# Searching crystals of space group Amm2 for a given longitudinal speed of sound

Question: which of 15 crystals of space group Amm2 has a longitudinal speed of sound of 4.13 km/s, within 0.10 km/s? The longitudinal speed of sound is calculated with PET-OMAD-S in UPET 0.3.1, one candidate at a time. Known mean nearest-neighbour distances of the candidates, from earlier calculations:

```
candidate,mean nearest-neighbour distance (Å)
WGeO5,1.86
ZrNb3CN3,2.17
Ti4NbW2MoSi8,2.58
Lu3InPt3Sn2,2.81
Ta2WCN2,2.06
ZnSnAs2,2.49
ZrHf3CN3,2.25
NbWO5,1.91
HfTaNb4N6,2.18
Ti3Mo3Si4,2.46
Ca2GaIn,3.01
Ti3Nb3Si4,2.50
SrHfPt2,2.78
In3BSb2As2,2.45
Ca2CdSb,3.09
```

In earlier results for crystals of space group Amm2, mean nearest-neighbour distances and longitudinal speeds of sound mostly move in opposite directions. A larger mean nearest-neighbour distance thus suggests a lower longitudinal speed of sound.

The search starts with SrHfPt2, which gives 2.81 km/s.

To raise the result, the next crystal has a smaller mean nearest-neighbour distance: ZnSnAs2, 2.49 Å, giving 4.07 km/s.

The search is over: this is the crystal sought. Total: two runs.